**Locating the biaxial strain in the (100) plane at which ZrHf2Nb2N5 (I4mm) attains a given density**

At what biaxial strain in the (100) plane does the density of ZrHf2Nb2N5 (I4mm) reach 10.24 g/cm³, within 0.02 g/cm³? We answer this with PBE calculations in VASP. Runs are limited to -0.8, 0, +0.8 and +1.6 %, and no intermediate settings are available.

Starting at +1.6 %, we obtain 10.03 g/cm³.
Physically, stretching a crystal usually lowers its density. As the value so far is too low, the next run was made with +0.8 %, which yields 10.14 g/cm³.
Drawing a straight line through the two most recent points gives about +0.07 % for the target. The closest setting we can use is 0 %, and it yields 10.24 g/cm³.
With this, the target of 10.24 g/cm³ is met within the tolerance, and the search stops here.